**Target lattice parameter a among crystals with the fluorite structure**

The search covers 10 crystals with the fluorite structure and looks for a lattice parameter a of 6.61 Å within 0.05 Å. Each candidate is calculated in turn with PBEsol in VASP. Each candidate is listed with its known mean atomic mass:

| candidate | mean atomic mass (u) |
|---|---|
| CoSi2 | 38 |
| NiAs2 | 70 |
| HfCl2 | 83 |
| NbAl2 | 49 |
| TiO2 | 27 |
| TaAl2 | 78 |
| BiO2 | 80 |
| ZrBr2 | 84 |
| SrF2 | 42 |
| PbCl2 | 93 |

In earlier results on crystals with the fluorite structure, mean atomic masses and lattice parameters a mostly rise together, a higher mean atomic mass going with a larger lattice parameter a. The search relies on this.

CoSi2 comes first and gives 5.31 Å. To raise the result, ZrBr2 is tried, with a higher mean atomic mass of 84 u. It gives 6.60 Å. This is the crystal being looked for. The search ends after two runs.